At which thickness of a film with (10-10) faces does the surface energy of Sc2AlN3 (P-3m1) reach 3.469 J/m², within 0.003 J/m²? Calculations with PET-MAD-S 1.6 in UPET answer this. Runs are possible at 5.4, 8.1, 10.8 and 13.4 Å, and not at any setting in between.

The result of the first run, at 13.4 Å, is 3.484 J/m². The search began at the edge of the available settings, where the result came out too high. This leaves one direction open, and the run with 10.8 Å gives 3.477 J/m². Moving on in the same direction, the next run at 8.1 Å gives 3.469 J/m². Since this falls within the tolerance, the search is complete after three runs.